Our goal is a crystal with a mean nearest-neighbour distance of 2.23 Å, allowing 0.01 Å either way. There are 9 crystals of space group P-6m2 that contain carbon to choose from, and each calculation, done with SevenNet-0 in SevenNet 0.13.0, covers one of them.

Each candidate's mean atomic mass is known in advance and listed here.

| candidate | mean atomic mass (u) |
|---|---|
| Ti2TaSiC2 | 54.80 |
| Zr4AlGaC2 | 60.70 |
| NbAlMoC | 56.96 |
| VIn2CS | 64.93 |
| MnMoCN | 44.23 |
| Hf4AlGaC2 | 104.34 |
| Ti4AlGaC2 | 39.02 |
| Mo2SiC | 58.00 |
| RbZnCO3F | 32.84 |

For crystals of space group P-6m2 that contain carbon, earlier results show the mean atomic mass and the mean nearest-neighbour distance mostly rising together, so a higher mean atomic mass suggests a larger mean nearest-neighbour distance. That guides our choice.

First up is VIn2CS, with a result of 2.42 Å. Since the result exceeds the target, the next candidate has a lower mean atomic mass. This is MnMoCN (44.23 u), which gives 2.11 Å. Drawing a straight line through the last two points, we expect the target near a mean atomic mass of 52.24 u. The closest candidate left is Ti2TaSiC2, at 54.80 u. Its result is 2.23 Å. The result is close enough, so the search can stop here with this crystal.